Aim: among 13 films that contain scandium, find one with an ionisation energy of 4.351 eV, within 0.100 eV. Candidates are calculated one by one with PBE in GPAW.

Values of band gap for the candidates come from earlier calculations and are given below.

| candidate | crystal structure | film | band gap (eV) |
|---|---|---|---|
| Sc2GeTe3Se(010) | Imm2 | 5.9 Å | 0.534 |
| ScTaPd2Sn2(11-20) | R3m | 4.5 Å | 0.225 |
| YScInN3(010) | Imm2 | 4.7 Å | 1.356 |
| Rb2KScH6(110) | Fm-3m | 13.0 Å | 2.723 |
| ScAl3O6(10-10) | P-3m1 | 10.9 Å | 3.139 |
| Y2ScInN4(010) | Cm | 6.8 Å | 0.716 |
| ScInN2(11-20) | R-3m | 9.9 Å | 0.400 |
| ScBN2(110) | C2/m | 7.8 Å | 1.871 |
| Cs2KScCl6(110) | Fm-3m | 11.7 Å | 3.697 |
| Sc2GeTe4(100) | I-4m2 | 5.9 Å | 0.804 |
| ScInS3(010) | Cm | 5.7 Å | 1.261 |
| YSc2N3(010) | Immm | 4.7 Å | 0.564 |
| ScN(110) | rock salt | 9.6 Å | 0.490 |

Earlier results suggest a rule for films that contain scandium. Those with a larger band gap mostly show a higher ionisation energy, and the next candidate is picked accordingly. The first candidate is ScInS3(010), with an ionisation energy of 5.847 eV. That is too high, so next comes a crystal with a smaller band gap: ScTaPd2Sn2(11-20), at 0.225 eV. It gives 4.144 eV. On a linear estimate the target needs a band gap of about 0.351 eV. Among the remaining candidates, ScInN2(11-20) is closest at 0.400 eV. Its result is 4.260 eV. The crystal matches the target of 4.351 eV, so no further crystals need checking.